### Matching a wanted band gap within sheets that contain selenium

The goal is a band gap of 1.0 eV, within 0.1 eV, found among 8 sheets that contain selenium. The band gap of each candidate is calculated in turn with optB88-vdW in VASP. From earlier calculations, we already know the mean nearest-neighbour distance of every candidate. The table lists them.

```
candidate	form	mean nearest-neighbour distance (Å)
HfSeS	3 layers	2.60
WTeSe	turned 180°, Te over a hollow	2.63
Sb2Te2Se	single layer	2.98
Sc2Te2Se	single layer	2.80
TaBiSe4	single layer	2.64
Bi2Te2Se	single layer	3.05
SnSe2	3 layers	2.75
SiSeS	3 layers	2.40
```

The choice is guided by earlier results for sheets that contain selenium. There, crystals with a larger mean nearest-neighbour distance mostly had a larger band gap.

The first candidate is TaBiSe4. Its band gap comes out at 0.0 eV.

The result is too low. We move to Bi2Te2Se, whose mean nearest-neighbour distance is larger at 3.05 Å, and get 1.0 eV.

The search ends with Bi2Te2Se, at 1.0 eV, after two runs.